Among 13 crystals that contain zinc, a crystal with a volume per atom of 24.796 Å³, within 0.700 Å³, is sought. Candidates are calculated one after the other with vdW-DF-cx in SIESTA 5.4.2.

Each candidate is listed below with its mean atomic mass, which was known beforehand.

```
candidate            mean atomic mass (u)
ZnGeO2 (P4/nmm)                     42.50
ZnCl2 (P4_2/nmc)                    45.43
CdZnS2 (P-6m2)                      60.48
MgZnO2 (R3m)                        30.42
ZnCuO2 (P3m1)                       40.23
Rb4ZnHgCl8 (Pm)                     63.67
Zn4SiSnO8 (F-43m)                   38.31
ZnSn2SeS2 (Imm2)                    74.32
Mg2Zn2SiSnO8 (Imm2)                 32.44
ZnFeO2 (P-6m2)                      38.31
Ca2Zn5O7 (R3m)                      37.07
Li2ZnSnS4 (I-4)                     40.78
ZnSnSeS (R3m)                       73.78
```

In choosing candidates, use is made of earlier results for crystals that contain zinc, in which a larger volume per atom was mostly found where the mean atomic mass was higher.

A first calculation was made for ZnCuO2, giving 11.706 Å³.

The value is too low. The search moves to a higher mean atomic mass. For Rb4ZnHgCl8, with 63.67 u, the result is 31.186 Å³.

Drawing a straight line through the last two results gives a mean atomic mass of about 55.98 u for the target. Among those left, CdZnS2 (60.48 u) is nearest, and it yielded 25.375 Å³.

The result matches the target, 24.796 Å³, and this crystal is accepted. The search is completed after three runs.